## Search over share of Cs replaced by Na for the volume per atom of CsRbO2 (Pmmn)

Target for CsRbO2 (Pmmn): volume per atom of 24.41 Å³, tolerance 0.20 Å³. The setting varied is share of Cs replaced by Na. Calculations use r2SCAN in GPAW. The available settings are 0, 16.7, 66.7, 83.3 and 100 %, and no others can be run.

Run 1: 16.7 %, result 23.69 Å³.

The value is below target. To find the direction, a second run at 0 % gives 24.29 Å³. The target is met within tolerance after two runs. No further runs.